Tuning the volume per atom of W2MoS6O3 (Cmmm) by pressure

We want the pressure at which W2MoS6O3 (Cmmm) has a volume per atom of 22.12 Å³, to within 0.03 Å³. The runs below use PBEsol in Quantum ESPRESSO. Only the settings 0, 1, 2 and 3 GPa can be used here, so any value in between has to be judged from these runs.

Starting at 3 GPa, we obtain 21.92 Å³.
The current value is too low, and pressure lowers the volume per atom. This points to 1 GPa as the next setting. The run gives 22.36 Å³.
Drawing a straight line through the last two results, the target falls at about 2.1 GPa. The nearest setting we can use is 2 GPa. It gives 22.14 Å³.
This falls inside the tolerance, so no further runs are needed. In total the search took three runs.